Volume per atom of Sc2AlIn2N5 (I4mm) as a function of strain along [001] under uniaxial stress

The question is at which strain along [001] under uniaxial stress the volume per atom of Sc2AlIn2N5 (I4mm) reaches 11.722 Å³, within 0.007 Å³. We answer it with PET-OMat-S calculations in UPET. For this question, the choice is limited to 0, +0.8, +1.6 and +2.4 %, since those are the only settings at which runs are possible.

At 0 %, the result is 11.678 Å³.

The current value is too low, and stretching a crystal usually gives it more volume. This points to +0.8 % as the next setting. The run gives 11.720 Å³.

That result is close enough to the target, and the search ends.